### Search for a target maximum gap near the Fermi level among zirconium-doped crystals

Calculations with r2SCAN in VASP were used to find which of 14 zirconium-doped crystals has a maximum gap near the Fermi level of 2.43 eV, within 0.20 eV. We calculated one candidate at a time. For each candidate, the distance to the site's neighbours has been calculated previously. The values are collected below.

```
candidate   crystal structure                             defect  mean distance to neighbours (Å)
YNbO4                    C2/c         Zr-doped, cell of 24 atoms                           2.0167
YSb               zinc blende         Zr-doped, cell of 32 atoms                           2.8225
Hf2SiGeO8                 I-4         Zr-doped, cell of 24 atoms                           2.2102
LaYTa2O8                   C2         Zr-doped, cell of 24 atoms                           2.0243
Hf2GeSnO6                   –  Zr-doped, sheet, cell of 30 atoms                           2.0991
SnO2                 P4_2/mnm         Zr-doped, cell of 24 atoms                           2.0954
ThPtSn           half-Heusler         Zr-doped, cell of 24 atoms                           2.7899
Cs2NaYF6                Fm-3m         Zr-doped, cell of 40 atoms                           2.1336
Hf2SiSnO8               I-4m2         Zr-doped, cell of 24 atoms                           2.0636
InBi2SbTe6                  –  Zr-doped, sheet, cell of 20 atoms                           2.9387
Y2TaNbO8                   C2         Zr-doped, cell of 24 atoms                           2.2420
LaYAl2O6                  R32         Zr-doped, cell of 40 atoms                           2.2081
Hf2Sn2TeS7                 Cm         Zr-doped, cell of 24 atoms                           2.5746
LaTiNO2            I2_12_12_1         Zr-doped, cell of 30 atoms                           2.1714
```

For zirconium-doped crystals, earlier results indicate that the maximum gap near the Fermi level is mostly smaller where the distance to the site's neighbours is larger. The choice of candidates follows this trend.

For the first candidate, Zr-doped Hf2GeSnO6, the maximum gap near the Fermi level came out as 3.44 eV. Since the value was above the target, we chose a crystal with a larger distance to the site's neighbours. The choice was Zr-doped Y2TaNbO8, at 2.2420 Å, which gave 3.28 eV. The last result exceeded the target. We therefore moved to a larger distance to the site's neighbours and calculated Zr-doped Hf2Sn2TeS7 (2.5746 Å), obtaining 0.25 eV. The search ended without a match. Given the results so far and the rule that guided the search, the wanted crystal should have a distance to the site's neighbours between 2.2420 Å and 2.5746 Å. None of the untried candidates falls within this interval. The closest result was that of Zr-doped Y2TaNbO8, at 3.28 eV.